# Screening crystals that contain selenium for a target maximum zone-centre phonon frequency without LO shift

The search looked for a maximum zone-centre phonon frequency without LO shift of 326 cm⁻¹, within 4 cm⁻¹, among 9 crystals that contain selenium. Each candidate was calculated in turn in UPET 0.3.1 at the PET-MAD-S 1.6+D3(BJ) level. The following table lists the volume per atom of every candidate, as obtained in earlier calculations.

| candidate | volume per atom (Å³) |
|---|---|
| Zr3TiSe4S4 (P3m1) | 23.109 |
| Zn2Hg2SeS3 (R3m) | 23.146 |
| Zn3CdSeS3 (P3m1) | 21.365 |
| WSeS (P6_3mc) | 19.240 |
| Sn2Se3S (C2/m) | 25.384 |
| W2MoSe2S4 (Cm) | 18.730 |
| ZrSeS (C2/m) | 24.193 |
| BiSb3Te5Se (R3m) | 32.242 |
| Mg7Se3S4 (R3m) | 23.834 |

The search was guided by a trend seen earlier for crystals that contain selenium: where the volume per atom was larger, the maximum zone-centre phonon frequency without LO shift was mostly lower.

The calculation for ZrSeS, the starting candidate, gave 308 cm⁻¹.

Too low. The search moved to a smaller volume per atom and chose Zn2Hg2SeS3, at 23.146 Å³, which gave 326 cm⁻¹.

As this crystal met the target of 326 cm⁻¹, it was taken as the result of the search.